Which of 15 films that contain gallium has a surface energy of 0.76 J/m², within 0.03 J/m²? The surface energy was calculated for one candidate at a time with LDA in the unnamed code.

The following table lists the mean nearest-neighbour distance of each candidate, taken from earlier calculations.

| candidate | crystal structure | film | mean nearest-neighbour distance (Å) |
|---|---|---|---|
| GaAlP2(11-20) | P3m1 | 9.6 Å | 2.31 |
| Ga2In3As2P3(010) | Imm2 | 8.1 Å | 2.43 |
| GaCuO2(10-10) | P6_3/mmc | 5.1 Å | 1.83 |
| Ga5AsP2N2(11-20) | R3m | 7.2 Å | 2.07 |
| GaInSbAs(11-20) | R3m | 8.5 Å | 2.54 |
| Al2GaInN4(100) | I-4 | 11.3 Å | 1.87 |
| Ga2BiAs(11-20) | R3m | 4.2 Å | 2.46 |
| AlGaBiAs(11-20) | R3m | 8.4 Å | 2.50 |
| GaIn3Te4(100) | I-42m | 16.4 Å | 2.83 |
| Al7Ga(11-20) | R-3m | 6.9 Å | 2.74 |
| Ga2AsP(11-20) | R3m | 3.9 Å | 2.30 |
| Al2GaP3(11-20) | P3m1 | 5.8 Å | 2.32 |
| Al2Ga2As3P(11-20) | R3m | 7.9 Å | 2.38 |
| InGaZnO4(11-20) | R3m | 6.6 Å | 1.91 |
| Al3GaIn2As6(100) | C2/m | 6.8 Å | 2.54 |

The selection is guided by earlier results for films that contain gallium: in these, a larger mean nearest-neighbour distance mostly goes with a lower surface energy. The first candidate is AlGaBiAs(11-20), whose surface energy comes out as 0.51 J/m². To raise the result, a candidate with a smaller mean nearest-neighbour distance is needed. Al2Ga2As3P(11-20), at 2.38 Å, gives 0.87 J/m². Linear estimate from the last two points: target at a mean nearest-neighbour distance of about 2.42 Å. Closest remaining candidate: Ga2In3As2P3(010), at 2.43 Å. Result: 0.76 J/m². This is the crystal that was looked for, and the search concludes after three runs.